The mean nearest-neighbour distance of Ti2Nb3Mo3 (Pmm2) should reach 2.769 Å, within 0.003 Å. The biaxial strain in the (010) plane needed for this is found from r2SCAN calculations in VASP. Calculations are available only at the following settings: -1.2, 0, +1.2 and +2.4 %.

At 0 %, the first run yields 2.731 Å.

Because stretching a crystal usually moves its atoms apart and the value so far is too low, +2.4 % is the setting to try next. It gives 2.770 Å. The result meets the target of 2.769 Å within the tolerance, so no further run is needed. The search took two runs.